Finding the thickness of a hydrogen-capped film with (11-20) faces that gives SiGe (R-3m) a set ionisation energy

We want the thickness of a hydrogen-capped film with (11-20) faces at which the ionisation energy of SiGe (R-3m) reaches 5.01 eV, within 0.02 eV. PBEsol calculations in VASP answer this. The geometries are those relaxed with PBE, not with the method used for the values. We can run the calculation only at 4, 6, 7.9 and 9.9 Å.

The first run, at 9.9 Å, gives 4.53 eV. With the first run placed at the extreme end of the range and its result too low, the search could only move in one direction. 6 Å was therefore tried next, giving 4.73 eV. We are closer but not there. So we continue to 4 Å and get 5.02 eV. That is close enough to 5.01 eV, and we stop here after three runs.